Locating a given substitution energy among chlorine-doped crystals

To identify which of 9 chlorine-doped crystals had a substitution energy of 3.206 eV within 0.200 eV, the candidates were calculated individually with PBEsol in VASP 6.6.1.

For each candidate, the distance to the site's neighbours obtained in earlier calculations is listed in the table that follows.

| candidate | crystal structure | defect | mean distance to neighbours (Å) |
|---|---|---|---|
| TaSeS | – | Cl-doped, sheet, cell of 36 atoms | 2.570 |
| HfSO | P2_13 | Cl-doped, cell of 24 atoms | 2.883 |
| Ni3Sn2S2 | R-3m | Cl-doped, cell of 28 atoms | 2.237 |
| HfTi3O8 | C222 | Cl-doped, cell of 36 atoms | 2.429 |
| HfB2 | P6/mmm | Cl-doped, cell of 24 atoms | 2.159 |
| RuO2 | P4_2/mnm | Cl-doped, cell of 24 atoms | 2.201 |
| Zr2SN2 | P6_3/mmc | Cl-doped, cell of 30 atoms | 2.990 |
| Al2CuS2O2 | Imma | Cl-doped, cell of 28 atoms | 2.509 |
| SrTiO3 | P4/mbm | Cl-doped, cell of 30 atoms | 2.345 |

The choice of candidates was guided by earlier results for chlorine-doped crystals, in which the substitution energy was mostly lower where the distance to the site's neighbours was larger. The search began with Cl-doped TaSeS, which gave a substitution energy of −0.631 eV. Being too low, the result led to the choice of Cl-doped HfB2, a crystal with a smaller distance to the site's neighbours of 2.159 Å, which yielded 8.230 eV. A straight line through the last two results put the target at a distance to the site's neighbours of about 2.392 Å. Of the candidates left, Cl-doped HfTi3O8 came nearest, at 2.429 Å, and it gave 3.104 eV. The value agreed with the target of 3.206 eV, so this crystal was taken as the one sought.